Target: a band gap of 0.9 eV (tolerance 0.1 eV) among 12 crystals that contain cadmium. I run LDA in GPAW 26.7.0 on one candidate after another.

I collect the formation energy of each candidate from earlier calculations in the table below.

| candidate | structure | formation energy (eV/atom) |
|---|---|---|
| Cd2TeSe | R-3m | -0.3362 |
| ZnCd2Te2S | I-4m2 | -0.4598 |
| Mg3ZnCd4S8 | Pm | -1.0198 |
| AlCdS2Cl | P2/m | -0.8713 |
| CaCdGe | P-62m | -0.5726 |
| MgCd2HgTe4 | Pm | -0.4274 |
| Cd2Au | I4/mcm | -0.1190 |
| MgCd2Te2S | I-4m2 | -0.5994 |
| Cd4SeS3 | P3m1 | -0.6488 |
| CdCuO2 | P4/mmm | -0.8942 |
| MnCdTe2 | P-3m1 | 0.0535 |
| Li2CdSnS4 | I-42m | -0.9395 |

Among crystals that contain cadmium, a higher formation energy has mostly gone with a smaller band gap in earlier results, so I let the formation energy guide my choice. First candidate: CaCdGe. Its band gap comes out as 0.0 eV. Too low. I switch to a lower formation energy, choosing Mg3ZnCd4S8 at -1.0198 eV/atom: 1.7 eV. The linear estimate from the last two results is a formation energy of roughly -0.8094 eV/atom. The closest remaining candidate is AlCdS2Cl, at -0.8713 eV/atom. Result: 1.3 eV. Taking the last two results as a straight line, the target lies at a formation energy near -0.7228 eV/atom, so I calculate Cd4SeS3 (-0.6488 eV/atom) next: 0.7 eV. Stopping the search. The rule I followed, together with the results so far, points to a formation energy between -0.8713 eV/atom and -0.6488 eV/atom for the crystal I am after. I have no untried candidate in that window. Of everything I computed, Cd4SeS3 came closest, at 0.7 eV.